The task is to find, among 12 crystals that contain platinum, a crystal whose mean nearest-neighbour distance is 2.497 Å to within 0.020 Å. I run PET-OMat-S calculations in UPET for one candidate after another. The following list shows the mean atomic mass of all candidates, which is available before the search begins.

```
candidate              mean atomic mass (u)
Nb6AlPt (Pm-3)                         97.4
Mn3Ni2PtSb3 (P3m1)                     93.6
LaPtSb (half-Heusler)                 151.9
GdPt2 (cubic Laves)                   182.5
PtRh (P4/mmm)                         149.0
Fe3Ni2Pt (P4/mmm)                      80.0
Al3CuPd3Pt (P4mm)                      82.4
K4PdPtC4 (P-3m1)                       50.6
PtRu (Pmn2_1)                         148.1
Al6Ni4CuPt (Pm)                        54.6
Co2NiPt (Pmmm)                         92.9
AgAu2Pt3 (C2)                         181.2
```

Earlier results on crystals that contain platinum link a higher mean atomic mass to a larger mean nearest-neighbour distance in most cases, and I rely on that when picking candidates.

My first calculation is for GdPt2, and it gives 2.889 Å. Too high, so the next candidate should have a lower mean atomic mass. I pick Nb6AlPt, with 97.4 u, which gives 2.675 Å. To bring the value down, I go to a crystal with a lower mean atomic mass: Al6Ni4CuPt (54.6 u). It gives 2.509 Å. So this is the crystal the search was after, and I stop here.